This section describes a search: at which strain along [100] under uniaxial stress does the volume per atom of YSc2AlN4 (I4/mmm) come to 11.906 Å³, within 0.010 Å³? The calculations were done with PET-OMat-S, using UPET 0.3.1. We can run the calculation at 0, +1, +2 and +3 %, and at no other setting.

The first run, at 0 %, gives 11.767 Å³. The result so far is too low, and stretching a crystal usually gives it more volume. On that basis the search continues with +1 %, which returns 11.836 Å³.

A linear estimate from the last two runs puts the target near +2.0 %. We run at +2 %, the closest setting available, and get 11.906 Å³. This is within the tolerance, so the search ends here.